Here, 15 films that contain silicon are candidates. One of them should have an ionisation energy of 5.07 eV, within 0.20 eV. The candidates are calculated one by one with LDA, using VASP. Before these calculations, the structures had been relaxed with PBEsol.

Values of band gap from earlier calculations are available for all candidates. They are shown here.

```
candidate        crystal structure                    film  band gap (eV)
Si3Ge2C(11-20)                P3m1                   3.6 Å          0.530
LaNbSi2O8(100)               I-4m2                  10.3 Å          2.470
SiO2(001)                 P4_12_12                   7.0 Å          3.476
Si5Ge(100)                    Imm2         7.8 Å, H-capped          1.085
SiS2(110)                    I-42d                  13.6 Å          2.350
CaMgSi(001)                   Pnma                   8.2 Å          0.182
ThSiO4(110)                      –  13 Å, O at the surface          4.218
Si2Ge(100)                    C2/m        17.5 Å, H-capped          0.670
HfSiO4(010)                   Cmmm                   9.8 Å          0.920
Si2GeC(100)                 Pmn2_1                   9.7 Å          0.317
CsRbSiI5Br(010)               Imm2                  15.9 Å          0.228
Si3GeO8(010)                  Immm                   9.0 Å          2.995
ZrSiC2(11-20)                  R3m                   9.9 Å          0.749
Ge2SiN4(010)                P2_1/m                   6.0 Å          1.446
TiSiO4(100)                 Pmn2_1                   8.4 Å          2.167
```

It has been found for films that contain silicon that, where the band gap is larger, the ionisation energy is mostly higher as well. This guides the search. A first calculation is made for TiSiO4(100). It gives 6.54 eV. The result is too high. A smaller band gap is therefore sought. HfSiO4(010) is chosen (0.920 eV), and it gives 7.12 eV. The result for HfSiO4(010) moved away from the target. This goes against the rule of thumb. So the band gap is not all that counts. The search is continued. Since the value is too high, CaMgSi(001) is taken next for its smaller band gap of 0.182 eV. The result is 2.86 eV. A straight line through the last two results puts the target at a band gap of about 0.565 eV. Of the crystals left, Si3Ge2C(11-20) comes nearest, with 0.530 eV. It gives 5.12 eV. This is the crystal that was looked for, and the search ends.